For Sb (R-3m), the aim is to find the share of Sb replaced by Au at which the density of states near the Fermi level comes to 0.176 states/eV per atom within 0.010 states/eV per atom. Calculations with TM, carried out in VASP, settle the matter. All structures had first been relaxed with r2SCAN, and the present calculations were carried out on these relaxed structures. Only the settings 0, 1.85, 3.12 and 6.25 % are open to calculation, which means that the value in question has to be located within this fixed set.

We begin at 1.85 %, where the calculation gives 0.264 states/eV per atom. This is too high, and since a single run does not show which way to go, a second run is made at 3.12 %. It gives 0.301 states/eV per atom.

Since the last change took the result further from the target, the next setting, 0 %, lies on the opposite side. It yields 0.175 states/eV per atom. This meets the target 0.176 states/eV per atom within the tolerance, which concludes the search after three runs.